The aim was to find, among 15 crystals that contain chromium, a crystal with a maximum zone-centre phonon frequency without LO shift of 223.6 cm⁻¹ within 20.0 cm⁻¹. Calculations used MACE-MPA-0 in MACE 0.3.16, one candidate after another.

We list below the mean nearest-neighbour distance of each candidate. The values come from earlier calculations.

```
candidate          mean nearest-neighbour distance (Å)
CrFeO3 (R3c)                                     1.990
Ta4NbCr3C4 (Pm)                                  2.054
TiCr3Si4 (R3)                                    2.373
Nb4CrN5 (P-6m2)                                  2.200
CrMoN2 (P6_3/mmc)                                2.101
TaCrWN3 (P3m1)                                   2.121
Ta5Cr2WN8 (C2/m)                                 2.154
CrAgWS4 (P2/m)                                   2.399
Cr3Re7 (P3m1)                                    2.600
Li2NbCr3O8 (R-3m)                                2.011
V3CrMoN5 (P3m1)                                  2.067
Y2MnCrO6 (P-6m2)                                 2.025
Zr2CrN (P6_3/mmc)                                2.429
ZnCr2Ni3 (P4/mmm)                                2.506
Cr3Mo3CN5 (P3m1)                                 2.082
```

The choice of candidates followed a trend from earlier results for crystals that contain chromium. In these, the maximum zone-centre phonon frequency without LO shift mostly falls as the mean nearest-neighbour distance rises. We began with ZnCr2Ni3, which gives 259.3 cm⁻¹. The result exceeds the target. Cr3Re7, with its larger mean nearest-neighbour distance of 2.600 Å, gives 214.9 cm⁻¹. This is the crystal that was sought.